For Zn3CdSeS3 (R3m), the minimum direct gap is to be brought to 2.21 eV, within 0.02 eV, by choice of biaxial strain in the (0001) plane. Each run is a calculation with HSE06@PBE in GPAW 26.7.0. The structures used here are those relaxed with PBEsol. Runs can be carried out at 0, +1, +2 and +3 % and at no other setting.

The first run, at 0 %, gives 2.57 eV.

The first run lies at a limit of the range, and its result is too high. Only one direction is left. The run at +1 % gives 2.45 eV.

Fitting a straight line to the last two runs gives roughly +3.0 %. The closest setting is +3 %, where the value is 2.22 eV.

The result lies within the tolerance, and the search stops here, after three runs.

The following table gives all runs in chronological order.

| strain (%) | minimum direct gap (eV) |
|---|---|
| 0 | 2.57 |
| 1 | 2.45 |
| 3 | 2.22 |